### Crystals of four elements: looking for a suitable Debye temperature

Here is the search for a Debye temperature of 247.90 K, within 20.00 K, among 14 crystals of four elements. The Debye temperature was calculated for one candidate at a time, with MACE-MPA-0 in MACE. The mean atomic mass of each candidate, which was already available, is shown in the table that follows.

```
candidate           mean atomic mass (u)
TiSi2GeO8 (P-1)                       25
Sr4CoCuN4 (C2/m)                      53
Ba2ZrPbO6 (Fm-3m)                     67
InBSbN (R3m)                          65
MgHfAl2O6 (P4/mmm)                    35
ScGaAg2S4 (I-42m)                     57
TiNi4PbO8 (F-43m)                     44
TiNbTe2Se2 (Pm)                       92
TaNb4C2N3 (P-6m2)                     62
Zn3HgTe2Se2 (Pm)                     101
Na3LiNb4N8 (R-3m)                     35
Mg2ZnHgTe4 (I-42m)                   103
Zr6AlSiC4 (P-6m2)                     54
AlInSbN (P3m1)                        69
```

Past results for crystals of four elements show the mean atomic mass and Debye temperature moving in opposite directions for the most part, with a higher mean atomic mass generally meaning a lower Debye temperature. That shaped the order of the search.

The first candidate was TiSi2GeO8, with a Debye temperature of 919.09 K. Too high, so I moved to a crystal with a higher mean atomic mass, namely TiNbTe2Se2 (92 u), which gave 177.66 K. With the result too low, I turned to AlInSbN, which has a lower mean atomic mass (69 u), and obtained 238.54 K. This crystal fits the target, so no further candidates needed checking.